This search looks for the biaxial strain in the (0001) plane that gives ZnSiN2 (R3m) a minimum direct gap of 2.188 eV. The tolerance is 0.008 eV. Each run uses HSE06@PBE in GPAW. The crystal structures were relaxed beforehand with PBE. The search is limited to -3, -2, -1 and 0 %. Runs cannot be made at any other setting.

First run: at 0 %, the value is 2.055 eV. The first run used the setting at one end of the range. Its value was too low. Only settings on one side remain. The next run uses −1 %. It gives 2.130 eV.

The last two runs suggest, on a straight line, a setting of about −1.8 %. The nearest available one is −2 %. At −2 %, the value is 2.193 eV. This lies within the tolerance. The search took three runs.